We want the maximum atomic spin moment of SrMn2As2 (P-3m1) to come to 3.62 μB, within 0.01 μB, and ask which biaxial strain in the (0001) plane achieves this. The answer comes from PBE calculations in GPAW 26.7.0. Only the settings -1.6, -0.8, 0, +0.8 and +1.6 % are open to calculation, and no values in between can be tried.

Our first calculation is made at 0 %. It gives 3.59 μB. This is too low, and a single run does not tell us which way to go. A second run at +0.8 % gives 3.62 μB. That is close enough to the target of 3.62 μB, so we stop.